It was to be found at which strain along [001] under uniaxial stress the volume per atom of La4LuSc3Si4 (C2/m) comes to 24.54 Å³, within 0.02 Å³. For this, calculations were run with PBEsol in VASP 6.6.1. The answer has to be looked for among -1, -0.5, 0, +0.5 and +1 %, since runs are possible at these settings only.

The first run, at 0 %, gave 24.71 Å³.

So far the value is too high. The next setting, -1 %, was picked on the side indicated by the fact that stretching a crystal usually gives it more volume, and it gave 24.55 Å³. The target of 24.54 Å³ is met within the tolerance, so no further runs were needed.